We want to know at which strain along [110] under uniaxial stress the volume per atom of ReO3 (ReO3 type) comes to 13.06 Å³, give or take 0.01 Å³. The calculations were done with PBEsol in the unnamed plane-wave code. I should say that runs are possible at -2.25, -1.5, -0.75 and 0 % and at nothing in between.

I started at -1.5 %, which gave 13.09 Å³.

Up to now the value is too high. It is known that stretching a crystal usually gives it more volume. Following that, the search moves on to -2.25 %, where the result is 13.06 Å³. That meets the target within the tolerance, so there was no need to go further. In all, the search used two runs.